# Search over biaxial strain in the (11-20) plane for a chosen volume per atom of NbCrAlC (P-6m2)

For NbCrAlC (P-6m2), the biaxial strain in the (11-20) plane that gives a volume per atom of 12.956 Å³, within 0.020 Å³, is sought with r2SCAN calculations in GPAW. Only the settings 0, +0.8, +1.6 and +2.4 % are available for runs.

The first run, at 0 %, gives 12.809 Å³. The value so far is too low. Since stretching a crystal usually gives it more volume, the next run uses +0.8 %, which gives 12.953 Å³. That is close enough to 12.956 Å³, within tolerance, so no further run is made.